### Screening crystals that contain hafnium by density of states near the Fermi level

In this exercise, the density of states near the Fermi level of 9 crystals that contain hafnium is calculated one at a time with PBEsol in ABINIT until one comes within 0.020 states/eV per atom of 0.914 states/eV per atom.

For each candidate, the mean nearest-neighbour distance was obtained in earlier calculations. The values are collected here.

| candidate | structure | mean nearest-neighbour distance (Å) |
|---|---|---|
| ScHf2Nb | Pmm2 | 3.009 |
| HfNbAlC | P-3m1 | 2.374 |
| HfTiMoN3 | P3m1 | 2.152 |
| HfTi2C2N | P-3m1 | 2.166 |
| ZrHf2N2 | R3m | 2.256 |
| ZrHf3N4 | P4/mmm | 2.244 |
| HfPt | CsCl type | 2.853 |
| ZrHfAl4 | F-43m | 2.779 |
| ZrHf | WC type | 3.125 |

For crystals that contain hafnium, the mean nearest-neighbour distance and the density of states near the Fermi level mostly rise together in earlier results, with a larger mean nearest-neighbour distance going with a higher density of states near the Fermi level. The choice below follows this.

1. The first candidate is ZrHf2N2, with a density of states near the Fermi level of 0.431 states/eV per atom.
2. Since the result is too low, we pick a crystal with a larger mean nearest-neighbour distance, namely ScHf2Nb (3.009 Å), and get 0.933 states/eV per atom.

That is within the tolerance, so this crystal is the answer, found after two runs.